This search asks which of 12 crystals of space group Pm-3m that contain silicon reaches a Young's modulus of 184.2 GPa, within 5.0 GPa. The Young's modulus is computed for a single candidate at each step, with PET-OMAD-S in UPET. From earlier calculations we already know the mean nearest-neighbour distance of each candidate:

```
candidate  mean nearest-neighbour distance (Å)
Mg8Si3Sn                                 2.770
Ca3SiS                                   2.805
Ni3IrSi8                                 2.352
NiPt3Si8                                 2.394
Mg8SiGe3                                 2.745
CoNi3Si8                                 2.307
NiIr3Si8                                 2.373
Ni3PtSi8                                 2.362
Si                                       2.510
Nb4Si3C                                  2.477
Mg8SiSn3                                 2.824
Co3NiSi8                                 2.300
```

For crystals of space group Pm-3m that contain silicon, earlier results suggest a simple guide: a larger mean nearest-neighbour distance usually comes with a lower Young's modulus. For Mg8Si3Sn, the first candidate, we obtain 86.3 GPa. With the result below the target, the next choice is NiIr3Si8, which has a smaller mean nearest-neighbour distance of 2.373 Å. Its result is 121.8 GPa. We need to go up, so we try a smaller mean nearest-neighbour distance: Co3NiSi8 at 2.300 Å, which gives 213.8 GPa. A straight line through the last two results puts the target at a mean nearest-neighbour distance of about 2.323 Å. Of the crystals left, CoNi3Si8 comes nearest, at 2.307 Å, and gives 184.5 GPa. With this result within the tolerance, we have found our crystal after four runs in total.